Locating a target longitudinal speed of sound within crystals that contain tungsten

Using the unnamed code and PBEsol, the longitudinal speed of sound is calculated for candidates from a set of 13 crystals that contain tungsten, one at a time, until a value within 0.09 km/s of 5.89 km/s is found. The mean nearest-neighbour distance of each candidate, known from earlier calculations, is listed below.

| candidate | structure | mean nearest-neighbour distance (Å) |
|---|---|---|
| TaNbRu3W | P4mm | 2.68 |
| TiWC2 | Pmm2 | 2.16 |
| AlW7 | Cmmm | 2.71 |
| TiAl2W3C2 | P3m1 | 2.27 |
| NbAl6W | P4/mmm | 2.70 |
| RuWSi | half-Heusler | 2.50 |
| TaRuWC | P-6m2 | 2.28 |
| TiW2CN2 | Amm2 | 2.15 |
| Cu4W | I4/m | 2.49 |
| VWCS | R3m | 2.18 |
| Ta2WN3 | P-6m2 | 2.20 |
| RhIrWMo | Pmmm | 2.73 |
| Ta2IrW | P4/mmm | 2.76 |

Earlier results for crystals that contain tungsten show that those with a larger mean nearest-neighbour distance mostly have a lower longitudinal speed of sound. This guides the choice of candidates. The first candidate is NbAl6W. Its longitudinal speed of sound is 6.66 km/s. Above target. Selecting a larger mean nearest-neighbour distance: Ta2IrW, mean nearest-neighbour distance 2.76 Å, result 4.60 km/s. Linear estimate: target at mean nearest-neighbour distance ≈ 2.72 Å. Nearest remaining candidate: RhIrWMo, mean nearest-neighbour distance 2.73 Å. Result: 5.93 km/s. This crystal meets the criterion, which concludes the search.